This search targets a mean nearest-neighbour distance of 2.1786 Å, within 0.0020 Å, for HfNb2Pb3O9 (Cmmm). The variable is the biaxial strain in the (001) plane, and WC calculations in SIESTA supply each value. Runs are available at -3, -2, -1 and 0 % and at no other settings.

At -3 %, the first calculation yields 2.1488 Å. The search now has a value that is too low. Because stretching a crystal usually moves its atoms apart, it turns to -2 %, and this run produces 2.1632 Å. A linear estimate places the target at about -0.9 %. Taking the nearest available setting, -1 %, we obtain 2.1778 Å. This meets the target of 2.1786 Å within the tolerance, so no further runs are needed.